In search of the right biaxial strain in the (001) plane: the mean nearest-neighbour distance of ZnS (zinc blende)

At which biaxial strain in the (001) plane does the mean nearest-neighbour distance of ZnS (zinc blende) reach 2.339 Å, within 0.002 Å? Calculations with PET-OMat-S in UPET are used to answer this question. Calculations are available only at the following settings: -3, -1.5, 0, +1.5 and +3 %.

An initial run is made at 0 %, and it gives 2.359 Å. It is well established that stretching a crystal usually moves its atoms apart. As the current result was too high, the setting -3 % was the sensible next choice, and it returned 2.339 Å. The value is acceptably close to 2.339 Å, and no further runs are required.